# Finding the pressure that gives RuAs2 (Pnnm) a wanted minimum direct gap

Using PBE in CP2K, the minimum direct gap of RuAs2 (Pnnm) is calculated at several values of the pressure until it comes to 0.820 eV, within 0.005 eV. The calculations are limited to 0, 4, 8 and 16 GPa, and no other settings are possible.

Starting at 0 GPa, the value comes out as 0.759 eV.

First run: extreme setting, value too low. Only the settings on one side remain, so 8 GPa comes next. Result: 0.820 eV. With this, the target 0.820 eV is met within the tolerance. The search is complete.